**Setting the mean nearest-neighbour distance of HfC (rock salt) by share of C replaced by N**

The aim here is to find the share of C replaced by N at which HfC (rock salt) has a mean nearest-neighbour distance of 2.2855 Å, give or take 0.0030 Å. Each run uses r2SCAN in VASP 6.6.1. Runs can be done only at 0, 25, 50, 75 and 100 %, and at no other settings.

We start at 0 %, which gives 2.3169 Å.

Run one used an extreme setting, and its value was too high. That leaves settings on one side only, and 50 % comes next, giving 2.2839 Å. That falls within tolerance, which finishes the search in two runs.